# Which biaxial strain in the (001) plane brings the band gap of SiGe5N8 (F-43m) to a set value?

At which biaxial strain in the (001) plane does the band gap of SiGe5N8 (F-43m) reach 1.78 eV, within 0.01 eV? You answer this with PBE calculations in VASP 6.6.1. Only the settings -3, -2, -1 and 0 % are available for runs.

You start at -3 % and obtain 1.71 eV. The first value is too low, and the setting behind it already lies at the edge of the range. The remaining candidates all lie on one side, and -2 % comes next. It yields 1.78 eV. With this result the search is complete.